**Minimum direct gap of Ta3NbO10 (Cm) as a function of biaxial strain in the (001) plane**

The aim is to find the biaxial strain in the (001) plane at which the minimum direct gap of Ta3NbO10 (Cm) reaches 3.299 eV, within 0.030 eV. This is determined with HSE06 calculations in VASP. Runs are available at -1.6, -0.8, 0, +0.8 and +1.6 % and at no intermediate or further settings.

The run at 0 % is the first and gives 3.363 eV.

The first value exceeds the target. To find which way to go, +1.6 % is tried next, which gives 3.209 eV.

The straight line through the two most recent results crosses the target at about +0.66 %. At +0.8 %, the nearest setting available, the result is 3.285 eV.

The result is within the tolerance, which ends the search. In total, three runs were needed.